The density of WSiGeO6 (P2) as a function of pressure

We look for the pressure at which the density of WSiGeO6 (P2) reaches 5.2 g/cm³, within 0.1 g/cm³, using rev-vdW-DF2 in VASP 6.6.1. We can run at 0, 3, 6 and 9 GPa only.

A first run at 0 GPa returns 4.2 g/cm³. It is known that pressure raises the density. As the current value is too low, the search moves to 3 GPa and obtains 4.6 g/cm³. The step went the right way but not far enough, so we go on to 6 GPa. It gives 4.9 g/cm³. Linearly, the last two runs point to about 9.0 GPa. Running at 9 GPa, the nearest available, yields 5.2 g/cm³. That is close enough to the target of 5.2 g/cm³, and the search stops here.